We want to find the biaxial strain in the (0001) plane at which Al2SeS (P-6m2) has a density of 2.948 g/cm³, to within 0.006 g/cm³, using r2SCAN+D4 calculations in VASP 6.6.1. Calculations are available only at the following settings: -1.6, -0.8, 0, +0.8 and +1.6 %.

At 0 %, the first run gives 2.928 g/cm³. With the result too low, we can rely on a simple physical fact: stretching a crystal usually lowers its density. The setting that this suggests next is −1.6 %, and it gives 2.997 g/cm³. A straight line through the last two runs reaches the target at about −0.46 %. The nearest available setting is −0.8 %, which gives 2.960 g/cm³. No available setting reaches the target of 2.948 g/cm³ within the tolerance. The neighbouring settings −0.8 % and 0 % give results on either side of the target, but both fall outside it. The closest is −0.8 %, with 2.960 g/cm³. A straight line between the two results would reach the target at about −0.50 %.